Calculations with PBE+D3(BJ), performed in VASP, are used to determine the pressure at which NbMoSe4 (P-6m2) attains a density of 7.49 g/cm³, within 0.04 g/cm³. The setting can take only the values 0, 2, 4, 6 and 8 GPa, and no others are available for calculation.

At 2 GPa, the first run yields 7.11 g/cm³. At this stage the result was too low. It is known that pressure raises the density. Accordingly, the search moved to 6 GPa, where the calculated value was 7.48 g/cm³. This satisfies the tolerance. In total the search comprised two runs.